Volume per atom of Na2MgSn (P6_3/mmc) as a function of strain along [0001] under uniaxial stress

We search for the strain along [0001] under uniaxial stress that brings the volume per atom of Na2MgSn (P6_3/mmc) to 26.40 Å³. The tolerance is 0.03 Å³. All runs use MACE-MPA-0+D3(BJ) in MACE 0.3.16. Calculations can be done for -1, 0, +1 and +2 % and for no other setting.

The search begins with a run at 0 %, which gives 26.01 Å³. The current value is too low. The next setting follows from physics, because stretching a crystal usually gives it more volume. We choose +2 %. It yields 26.39 Å³. The target of 26.40 Å³ is reached at +2 %, where the value is 26.39 Å³.